**The density of states near the Fermi level across crystals that contain selenium: a search for a set value**

This search looks for a crystal with a density of states near the Fermi level of 0.357 states/eV per atom, within 0.010 states/eV per atom, among 10 crystals that contain selenium. Each candidate is calculated separately with MS2 as implemented in GPAW 26.7.0. The crystal structures had been relaxed beforehand with r2SCAN. The mean atomic mass of each candidate is already known and is listed below.

```json
[
  {"candidate": "PtPb3TeSe3 (P4/mmm)", "mean atomic mass (u)": 147.65},
  {"candidate": "ZnAu2GeSe2S2 (Fmm2)", "mean atomic mass (u)": 94.25},
  {"candidate": "TlSe (NiAs type)", "mean atomic mass (u)": 141.68},
  {"candidate": "InSe (NiAs type)", "mean atomic mass (u)": 96.90},
  {"candidate": "Cd2TeSe (P4/mmm)", "mean atomic mass (u)": 107.85},
  {"candidate": "Cu2GeSe3 (Imm2)", "mean atomic mass (u)": 72.77},
  {"candidate": "GaHgSe2 (R-3m)", "mean atomic mass (u)": 107.06},
  {"candidate": "GaInSe2 (R-3m)", "mean atomic mass (u)": 85.62},
  {"candidate": "As2SeO2 (I4/mmm)", "mean atomic mass (u)": 52.16},
  {"candidate": "TlSe (rock salt)", "mean atomic mass (u)": 141.68}
]
```

The selection relies on a trend seen in earlier results for crystals that contain selenium: a higher mean atomic mass mostly accompanies a higher density of states near the Fermi level.

For the first candidate, ZnAu2GeSe2S2, the density of states near the Fermi level comes out as 0.046 states/eV per atom. Since the value falls short of the target, the search moves to a higher mean atomic mass and takes PtPb3TeSe3 (147.65 u). Its result is 0.348 states/eV per atom. The value is within the tolerance of the target, so this is the crystal that was looked for, and two runs were needed.